Search over 10 crystals of space group P4/mmm for a Young's modulus of 39.9 GPa, within 5.0 GPa. Method: PET-OMat-S. Program: UPET. One candidate per run.

Known mean nearest-neighbour distance, taken from earlier calculations, per candidate:

```
candidate,mean nearest-neighbour distance (Å)
CaHgSn2,3.3239
CdCoO2,2.2904
Ti2PN,2.3314
Ti3Zn5,2.7481
Cu7Ir,2.5607
Mn6AlCuC2,2.0628
ZrTi3Nb2N6,2.1294
Ba2ScNbO6,2.2010
Al4CoPtRu2,2.5618
Fe3Co4Pt,2.4497
```

For crystals of space group P4/mmm, earlier results indicate that the Young's modulus is mostly lower where the mean nearest-neighbour distance is larger. The search uses this to decide which candidate to try.

The first candidate is Cu7Ir. Its Young's modulus is 140.3 GPa. Too high, so the search moves to a larger mean nearest-neighbour distance. Ti3Zn5 has 2.7481 Å and gives 123.3 GPa. That is too high. So the next candidate has a larger mean nearest-neighbour distance: CaHgSn2, with 3.3239 Å. It gives 39.9 GPa. This is the crystal searched for. The search ends.